Biaxial strain in the (0001) plane as a control on the mean nearest-neighbour distance of BiSb3Te6 (R3m)

At which biaxial strain in the (0001) plane does the mean nearest-neighbour distance of BiSb3Te6 (R3m) reach 3.0361 Å, within 0.0020 Å? I answer this question with calculations using PBE+D3(BJ) in VASP. The available data are limited to the settings -4.5, -3, -1.5 and 0 %.

The first run, at 0 %, gives 3.0491 Å. The value so far is too high. Since stretching a crystal usually moves its atoms apart, I move to -1.5 %, which gives 3.0353 Å. This lies within the tolerance of the target, so I end the search here, after two runs.